Finding a crystal with a set minimum direct gap among crystals that contain lead

Goal: find among 11 crystals that contain lead a crystal whose minimum direct gap is 1.7 eV, within 0.1 eV. Each candidate was calculated separately with LDA (VWN) in FLEUR. We did not relax the structures again. They had been relaxed earlier with rev-vdW-DF2.

We used the known mean atomic mass of the candidates, listed here.

<table>
<tr><th>candidate</th><th>structure</th><th>mean atomic mass (u)</th></tr>
<tr><td>Pb2SeS</td><td>P4/nmm</td><td>131</td></tr>
<tr><td>PbO</td><td>Pmn2_1</td><td>112</td></tr>
<tr><td>PbBr2</td><td>R-3m</td><td>122</td></tr>
<tr><td>Pb4Se3S</td><td>Pmm2</td><td>137</td></tr>
<tr><td>PbZrO3</td><td>P4mm</td><td>69</td></tr>
<tr><td>Pb8Se7S</td><td>Amm2</td><td>140</td></tr>
<tr><td>PbIBr</td><td>R3m</td><td>138</td></tr>
<tr><td>Pb2SeS</td><td>R-3m</td><td>131</td></tr>
<tr><td>MgPbO2</td><td>P4mm</td><td>66</td></tr>
<tr><td>SnPbBr4</td><td>R-3m</td><td>108</td></tr>
<tr><td>SnPbCl4</td><td>R-3m</td><td>78</td></tr>
</table>

The choice followed earlier results for crystals that contain lead, in which a higher mean atomic mass was mostly accompanied by a smaller minimum direct gap.

A first calculation for Pb8Se7S gave 0.2 eV. The value was below the target. We moved to a lower mean atomic mass and took SnPbBr4 (108 u), which gave 2.0 eV. Following a straight line through the last two points, we aimed for a mean atomic mass of about 113 u. The nearest remaining crystal, PbO at 112 u, gave 1.7 eV. This was the crystal we were looking for, so the search ended after three runs.